Target: a volume per atom of 13.514 Å³ for Co2NiRuSi8 (Cmmm), within 0.020 Å³. Setting varied: biaxial strain in the (001) plane. Each run is calculated with PET-OMat-S in UPET. Runs are available only at the following settings: -2, -1, 0, +1 and +2 %.

The search starts at +2 %, where the result is 13.793 Å³. The result is too high, and because stretching a crystal usually gives it more volume, the search moves to 0 %. This run gives 13.616 Å³. A straight line through the last two runs reaches the target at about -1.2 %. The nearest available setting is -1 %, which gives 13.500 Å³. That lies within the tolerance, which ends the search.